We search 10 gallium-doped crystals that contain palladium for a substitution energy of -1.393 eV, within 0.080 eV, calculating one candidate after another with PBEsol as implemented in VASP. Earlier calculations give the change in volume per atom of each candidate, as listed below.

```
candidate  crystal structure                      defect  change in volume (%)
Cs2PdCl4              P4/mmm  Ga-doped, cell of 28 atoms                  2.00
Pd2Pt                  P-3m1  Ga-doped, cell of 27 atoms                 -0.31
Pd                       fcc  Ga-doped, cell of 27 atoms                 -0.21
AuPd                    R-3m  Ga-doped, cell of 32 atoms                 -0.61
HfPdSi                  Pnma  Ga-doped, cell of 24 atoms                  0.59
PdPtGe                 P-62m  Ga-doped, cell of 27 atoms                 -0.07
Pd2Si           antifluorite  Ga-doped, cell of 24 atoms                  0.66
HgPd                  P4/mmm  Ga-doped, cell of 32 atoms                 -0.84
ZnAl4Pd                 R-3m  Ga-doped, cell of 24 atoms                  0.80
Al3Pd4Ge                  R3  Ga-doped, cell of 32 atoms                 -0.27
```

Earlier work on gallium-doped crystals that contain palladium suggests a helpful rule for them: where the change in volume per atom is larger, the substitution energy is mostly higher as well. This guides the choice.

We begin with Ga-doped HfPdSi, whose substitution energy comes out as 0.916 eV. That is too high, so we turn to a crystal with a smaller change in volume per atom: Ga-doped AuPd, whose change in volume per atom is -0.61 %. It gives -1.404 eV. This crystal fits the target of -1.393 eV, which ends the search.